The task is to find, among 12 crystals of space group I-4m2, one with a maximum zone-centre phonon frequency without LO shift of 264 cm⁻¹, give or take 50 cm⁻¹. Candidates are calculated one by one with PBEsol in VASP.

Earlier calculations already give the volume per atom of each candidate, as the table below shows.

| candidate | volume per atom (Å³) |
|---|---|
| Mg2Cd3TeS4 | 25.47 |
| Be2Cd3Se4S | 22.55 |
| Zn2CdS3 | 21.00 |
| Si2PbC3 | 12.54 |
| GaIn2As3 | 26.34 |
| Lu2H2C | 19.29 |
| AlB2Sb3 | 21.39 |
| In2BSbAs2 | 24.52 |
| CdSn4S5 | 30.01 |
| Mg2HgSe2S | 25.75 |
| Al2InSbAs2 | 26.69 |
| Y2H2C | 21.02 |

Among crystals of space group I-4m2, a larger volume per atom has usually gone together with a lower maximum zone-centre phonon frequency without LO shift. That pattern steers the search.

Beginning with Lu2H2C, we obtain a maximum zone-centre phonon frequency without LO shift of 1649 cm⁻¹. Since the value is above the target, a crystal with a larger volume per atom comes next. CdSn4S5, whose volume per atom is 30.01 Å³, yields 264 cm⁻¹. With that result, the search has found its crystal, after two runs.